Goal: among 10 crystals that contain potassium, find one with a band gap of 3.24 eV within 0.10 eV. Each candidate is calculated in turn with LDA using Quantum ESPRESSO.

Listed below is the formation energy for each candidate, taken from earlier calculations.

```
candidate,structure,formation energy (eV/atom)
K2S,antifluorite,-1.1880
KLaZr2O6,I-42m,-3.5592
K5SeCl3,P-62m,-1.5546
K2SnBi2S6,P-31m,-0.7669
KLaZr2O6,Pmm2,-3.5656
K2SnAs2S6,P-3,-0.7069
KTlO2,R-3m,-1.3442
KGaCuAs2,P-4m2,-0.1993
CsKWF6,F-43m,-2.7031
KLiTaNbO6,R3,-2.9323
```

For crystals that contain potassium, a higher formation energy has mostly gone with a smaller band gap in earlier results. The choice is guided by that.

A first calculation, for K2S, returns 2.33 eV.

That is too low, so a crystal with a lower formation energy is next: K5SeCl3, whose formation energy is −1.5546 eV/atom. It gives 0.60 eV.

The result for K5SeCl3 moved away from the target, against the rule of thumb, so formation energy is not all that counts. The search goes on. With the value too low, KLaZr2O6 (Pmm2) is tried next for its lower formation energy of −3.5656 eV/atom. Result: 3.19 eV.

KLaZr2O6 (Pmm2) meets the target of 3.24 eV with 3.19 eV, after three runs.